The goal is a maximum zone-centre phonon frequency without LO shift of 615.17 cm⁻¹ for MoC (WC type), give or take 1.00 cm⁻¹. The question is what pressure gets there. We use PBEsol calculations in VASP 6.6.1 to find out. Runs were possible at a fixed set of settings only. These were 0, 2.5, 5 and 10 GPa.

The search begins at 0 GPa, with a result of 608.80 cm⁻¹. The search began at an extreme setting. The result came out too low. Only settings on one side can raise it, so 5 GPa is next. The new value is 621.13 cm⁻¹. Draw a straight line through the last two points. It reaches the target near 2.6 GPa. At 2.5 GPa, the nearest option, the result is 615.04 cm⁻¹. That is within the tolerance, and the search ends.